This section looks for the biaxial strain in the (0001) plane at which the density of MgGeN2 (P3m1) comes to 4.226 g/cm³ (to within 0.007 g/cm³). The calculations use PBE in Quantum ESPRESSO. Calculations can be run only at the following settings: -1, -0.5, 0, +0.5 and +1 %.

At −1 %, the starting point, the result is 4.276 g/cm³. The current value is too high. It is known that stretching a crystal usually lowers its density, so the appropriate next step is −0.5 %, for which the value is 4.242 g/cm³. The direction was right, but the step fell short, so we continue to +0.5 %. The result is 4.177 g/cm³. The results at −0.5 % and +0.5 % bracket the target. The next run is therefore at 0 %, between them, and yields 4.209 g/cm³. The search ends without a setting that fits. Between −0.5 % and 0 %, which sit next to each other among the available settings, the results bracket 4.226 g/cm³ but both miss the tolerance. The nearer one is −0.5 %, giving 4.242 g/cm³, and a straight-line estimate places the target at about −0.26 %.

All of the runs set out above are collected in the following table, in the order in which they were made.

\begin{tabular}{lr}
\hline
strain (\%) & density (g/cm³) \\
\hline
-1 & 4.276 \\
-0.5 & 4.242 \\
0.5 & 4.177 \\
0 & 4.209 \\
\hline
\end{tabular}